Search for a work function target among films with (110) faces

Among 12 films with (110) faces, a crystal is sought whose work function is 3.069 eV ± 0.080 eV. Candidates are calculated one by one with r2SCAN in GPAW 26.7.0. For each candidate, the mean nearest-neighbour distance is available from earlier calculations. The values are these:

```
candidate      crystal structure    film  mean nearest-neighbour distance (Å)
BSb(110)             zinc blende   5.5 Å                                 2.24
CdAg(110)              CsCl type   4.7 Å                                 2.90
CoNiSiGe(110)               Pmm2   8.9 Å                                 2.32
TaP(110)                  I4_1md   7.1 Å                                 2.46
GaFe(110)              CsCl type  10.2 Å                                 2.55
NiRu(110)                 P4/mmm   7.2 Å                                 2.48
Ti2AlCu(110)                Pmmm   4.6 Å                                 2.58
NaBi(110)                 P4/mmm   9.6 Å                                 3.26
HfO2(110)               P4_2/mnm   3.5 Å                                 2.05
TaAsP(110)                  C2/m  12.3 Å                                 2.54
Li(110)                      bcc  14.6 Å                                 2.95
BSi2As(110)                I-42d   5.4 Å                                 2.04
```

Among films with (110) faces, a larger mean nearest-neighbour distance has in earlier results mostly gone with a smaller work function. The choice of candidates follows this rule.

NiRu(110) is calculated first. Its work function is 4.976 eV.

Too high. Next: NaBi(110), with a larger mean nearest-neighbour distance (3.26 Å). Result: 3.026 eV.

The tolerance is met, and this crystal is the one looked for. The search took two runs.